**Finding the strain along [110] under uniaxial stress at which BaTiO3 (cubic perovskite) has the minimum direct gap we want**

Here is the question. At which strain along [110] under uniaxial stress does the minimum direct gap of BaTiO3 (cubic perovskite) reach 1.726 eV, within 0.010 eV? We answer it with PBEsol calculations in the unnamed plane-wave code. There are runs at -3.6, -2.4, -1.2 and 0 %. Those are the only settings we can use.

We start at 0 %. The result is 1.893 eV.

With the extreme setting yielding an excessive value in the first run, the remaining candidates all lie on a single side. The subsequent calculation at −2.4 % returns 1.733 eV.

This meets the target 1.726 eV within the tolerance. No more runs are needed.